# Searching crystals of space group Amm2 for a wanted net spin moment per atom

Which crystal should we pick? The candidates are 8 crystals of space group Amm2. The goal is a net spin moment per atom of 1.750 μB, within 0.060 μB. We compute the net spin moment per atom of each candidate separately, with revPBE in SIESTA. All structures had already been relaxed with PBEsol. The calculations here used those structures. Each candidate's density of states near the Fermi level is known from earlier calculations. The table lists them.

```
candidate   DOS within 0.2 eV of the Fermi level (states/eV per atom)
CoPdSi                                                           0.72
Mn2Fe5Ni                                                         1.46
Fe3Co4Ni                                                         0.91
Fe2Co2NiPt                                                       0.82
MnWB2                                                            0.41
Mn2Fe5Co                                                         1.04
Mn2Fe5Pt                                                         1.06
Co4NiRu3                                                         1.12
```

Among crystals of space group Amm2, a higher density of states near the Fermi level mostly goes with a larger net spin moment per atom. This guides our choice.

The first candidate is Co4NiRu3. Its net spin moment per atom comes out at 0.739 μB. To bring the value up, the next candidate has a higher density of states near the Fermi level: Mn2Fe5Ni (1.46 states/eV per atom). The result is 1.792 μB. That does it. Mn2Fe5Ni gives 1.792 μB and meets the target of 1.750 μB, after two runs.